For MgSnO2 (P2_1/m), the transverse strain depends on the strain along [010] under uniaxial stress. The search seeks a transverse strain of 0.25 %, within 0.02 %. The calculations use SIESTA 5.4.2 with revPBE+D3(BJ). Runs can be made at -1, -0.5, +0.5 and +1 % only.

A first calculation at -0.5 % yields 0.12 %. The last result was too low. In general, a crystal that is stretched in one direction usually shrinks across it. This led to -1 % as the next setting, with a result of 0.25 %. The result lies within the tolerance. No further runs were needed.